At which biaxial strain in the (11-20) plane does the volume per atom of Cd3TeSeS (P3m1) come to 28.019 Å³, within a tolerance of 0.040 Å³? To answer this, a series of PET-OMAD-S calculations was run in UPET 0.3.1. Calculations are available only at -3, -2, -1 and 0 %, so the answer can be given only in terms of these settings.

The first run, at 0 %, gives 28.867 Å³. The present value is too high. Given that stretching a crystal usually gives it more volume, the appropriate step is towards -2 %, and the run at that setting returned 28.292 Å³.

The last two runs, joined by a straight line, suggest that the target lies at about -2.9 %. The next run therefore uses -3 %, the nearest setting available, and gives 28.013 Å³. With this value inside the tolerance, the search is complete, having taken three runs in total.

All of the calculations mentioned in this section are gathered in the following table, which preserves the order in which they were made.

| strain (%) | volume per atom (Å³) |
|---|---|
| 0 | 28.867 |
| -2 | 28.292 |
| -3 | 28.013 |